This section describes how I searched for the strain along [010] under uniaxial stress at which the volume per atom of Pt2Sn2SeS7 (Cm) equals 23.142 Å³ within 0.020 Å³, with calculations at the PBE level in VASP. Only -3, -2, -1 and 0 % can be used as settings.

A first run at −1 % results in 23.250 Å³. I found the value to be too high. As stretching a crystal usually gives it more volume, the next setting to try was −2 %, and it gave 23.128 Å³. This falls within the tolerance, which ends the search after two runs.